**Search over biaxial strain in the (001) plane for a wanted mean nearest-neighbour distance of Hg5Te4Se (Cm)**

The mean nearest-neighbour distance of Hg5Te4Se (Cm) is to reach 2.7692 Å within 0.0005 Å. The biaxial strain in the (001) plane needed is found by calculations with PET-OMat-S+D3(BJ) in UPET 0.3.1. Only the settings -0.5, 0, +0.5 and +1 % are available for runs.

Run 1 at +0.5 %: 2.7755 Å. The value so far is too high. Since stretching a crystal usually moves its atoms apart, the next setting is 0 %, which gives 2.7723 Å. A straight line through the last two results points to about -0.48 %. The nearest setting, -0.5 %, gives 2.7693 Å. The search is complete after three runs, as this result lies within tolerance.